### Finding the strain along [1-100] under uniaxial stress that gives Ga2InSbAs2 (P3m1) the wanted transverse strain

To find the strain along [1-100] under uniaxial stress that brings the transverse strain of Ga2InSbAs2 (P3m1) to −0.671 %, within a tolerance of 0.070 %, a sequence of MACE-MPA-0 calculations was run with MACE. Only the settings -2.4, -1.2, +1.2 and +2.4 % are accessible to the calculations, which restricts the comparison to these points.

The search begins at +1.2 %, where the result is −0.351 %.

The result so far was too high, and since a crystal that is stretched in one direction usually shrinks across it, the next run used +2.4 %, which gave −0.700 %.

This lies within the tolerance, and the search ended there.